The mean nearest-neighbour distance of ZnGeP2 (I-42d) was calculated with UPET at the PET-MAD-S 1.6 level for several values of the biaxial strain in the (001) plane, until a value of 2.3357 Å was reached within 0.0010 Å. Only the settings -3, -2, -1 and 0 % could be sampled in the calculations.

The search was started at 0 %, where 2.3437 Å was found. The value obtained so far was too high. Since stretching a crystal usually moves its atoms apart, the search moved to −2 %, which gave 2.3291 Å. A linear estimate from the previous two runs suggests −1.1 %. Accordingly, −1 % was chosen as the nearest available setting, yielding 2.3364 Å. The target of 2.3357 Å is thus met within the tolerance, and the search was concluded after three runs.

The table below gives all of the preceding runs, arranged in the order of their execution.

```
strain (%),mean nearest-neighbour distance (Å)
0,2.3437
-2,2.3291
-1,2.3364
```